Calculations with LDA in GPAW are used to find the biaxial strain in its plane at which Sb2TeSe2 (single layer) has a mean nearest-neighbour distance of 2.8705 Å, within 0.0010 Å. Only the settings -1.6, -0.8, 0, +0.8 and +1.6 % are supported for runs.

A first calculation at 0 % gives 2.8661 Å.

The result is too low, and because stretching a crystal usually moves its atoms apart, the search moves to +0.8 %. This run gives 2.8731 Å.

Between 0 % and +0.8 % the result passes the target of 2.8705 Å, but both values stay outside the tolerance and no further setting is available. The best result is 2.8731 Å, at +0.8 %. A straight line through the two results reaches the target at about +0.50 %.